The aim is to find the biaxial strain in the (001) plane that brings the strain normal to the plane of Fe3NiB2 (Fmm2) to -1.01 %, to within 0.20 %. Calculations use LDA in VASP. The available settings are -2, -1, +1 and +2 %, and runs are limited to these.

Starting at -2 %, the calculation yields 2.23 %.

It is known that a crystal that is stretched in a plane usually gets thinner across it. As the current value is too high, the search moves to +1 % and obtains -1.01 %. This lies within the tolerance of the target, so the search ends after two runs.